Which of 15 crystals that contain aluminium has an effective hole mass of 1.47 mₑ, within 0.05 mₑ? The effective hole mass is calculated with PBEsol in the unnamed code, one candidate at a time. Earlier calculations give the minimum direct gap of each candidate:

```
candidate,structure,minimum direct gap (eV)
CaZrAl2O6,R32,3.743
ScAlO3,R-3c,3.999
Y2ScAlO6,C2/m,4.246
BaHfAl2O6,R32,3.249
Sc2AlGaN4,I-4,2.826
GaAlAs2,P3m1,0.813
GaAlP2,P3m1,1.507
Al4AsP3,R3m,2.126
La2ScAlO6,C2/m,4.062
ScAlIn2O6,C2/m,1.608
Lu2ScAlO6,C2/m,3.849
ScAlGa2O6,C2/m,1.810
Al6SbAsP4,C222,1.054
ZrAl2PbO6,R32,2.797
AlInAsP,P3m1,0.793
```

Among crystals that contain aluminium, a larger minimum direct gap mostly goes with a larger effective hole mass, according to earlier results. The search uses this.

The first result, for ZrAl2PbO6, is 1.23 mₑ.

The value is too low, so BaHfAl2O6 is tried next for its larger minimum direct gap of 3.249 eV. It gives 1.04 mₑ.

The result for BaHfAl2O6 moved away from the target, against the rule of thumb, so the minimum direct gap is not all that counts. The search goes on. Since the result lies below the target, the next candidate should have a larger minimum direct gap. The crystal La2ScAlO6, with 4.062 eV, gives 1.45 mₑ.

This crystal is the one looked for, found after three runs.